**Pressure needed for a given mean nearest-neighbour distance in SnO2 (rutile)**

The mean nearest-neighbour distance of SnO2 (rutile) is to be brought to 2.0547 Å, within 0.0030 Å, by varying the pressure. Each run is a PBE calculation in VASP. Runs are possible only at the following settings: 0, 4, 8 and 12 GPa.

First run: 0 GPa, giving 2.0919 Å. 4 GPa is chosen next, because the value is too high and pressure usually brings the atoms closer together. It gives 2.0722 Å. The last two runs give a linear estimate of about 7.6 GPa. At 8 GPa, the nearest available setting, the result is 2.0531 Å. The target 2.0547 Å is met within the tolerance, and the search ends.